Finding a crystal with a chosen density among crystals of space group Cmmm that contain sulfur

This search covers 14 crystals of space group Cmmm that contain sulfur. The target is a density of 2.5 g/cm³, within 0.1 g/cm³, calculated with PBE in the unnamed code for one candidate at a time. The mean atomic mass is already known for each candidate and is listed below.

```
candidate  mean atomic mass (u)
Ga2SiS                    49.90
Zn3S4                     46.34
BeS                       20.54
ZnS                       48.72
Ge3Te2S                   84.19
MoS2                      53.36
Sc2GaS                    47.92
HfS5                      56.47
Ba2S                     102.24
CaS2                      34.73
Cd2S                      85.63
Nb2Te2S                   94.61
ZnCdSe4S2                 69.72
ScGa5S                    60.80
```

Within crystals of space group Cmmm that contain sulfur, earlier data show that crystals with a higher mean atomic mass mostly also have a higher density. This is used to direct the search.

The calculation for Cd2S, the first candidate, gives a density of 5.2 g/cm³.

As the value is above the target, BeS is tried next, having a lower mean atomic mass (20.54 u). It yields 2.6 g/cm³.

This crystal fulfils the requirement. No further candidates are examined.